The task was to determine at which pressure CoNiRuSi6 (P3m1) has a lattice parameter c of 9.37 Å to within 0.01 Å. I answered it with PBE runs in GPAW 26.7.0. My runs are restricted to a fixed set of settings, namely 0, 5, 10, 15 and 20 GPa.

I started at 0 GPa and obtained 9.63 Å. The value so far is too high. Since pressure usually shortens the lattice parameters, I moved to 10 GPa, which gave 9.48 Å. A straight line through the last two runs reaches the target at about 17.3 GPa. The nearest available setting is 15 GPa, which gave 9.42 Å. The linear estimate from the two latest runs is 19.2 GPa. Taking the nearest setting, 20 GPa, I obtained 9.37 Å. The result lies within the tolerance of the target, so no further runs are needed.